Using PBEsol in SIESTA, we calculate the formation energy of 12 crystals that contain sulfur one at a time until one reaches −0.317 eV/atom, within 0.050 eV/atom.

The mean atomic mass is already known for every candidate and is listed below:

| candidate | mean atomic mass (u) |
|---|---|
| ZnNiS4 (P2_1/c) | 42.05 |
| SrCdPb2S6 (I-42m) | 80.68 |
| AlCuSO (R3m) | 34.65 |
| Ga2AgAuS4 (P222_1) | 71.57 |
| Ag3Bi2PS6 (P-3m1) | 80.41 |
| Zn2Cd2HgSeS4 (Cm) | 76.34 |
| Cu3Bi2PS6 (P-3m1) | 69.33 |
| Ti3FeS6 (R-3) | 39.18 |
| CdPbTeS (P3m1) | 119.82 |
| Nb2S5 (I4/mmm) | 49.44 |
| HfVS4 (P-4m2) | 59.61 |
| Na2YS2F (Cmmm) | 36.33 |

Earlier results for crystals that contain sulfur show that those with a higher mean atomic mass mostly have a higher formation energy, and we use this to guide the choice of the next candidate.

The search starts with Na2YS2F, for which the result is −2.071 eV/atom.

The value is too low. A higher mean atomic mass should help, so we take CdPbTeS, whose mean atomic mass is 119.82 u, and obtain −0.315 eV/atom.

This is the crystal we were looking for, so the search ends here after two runs.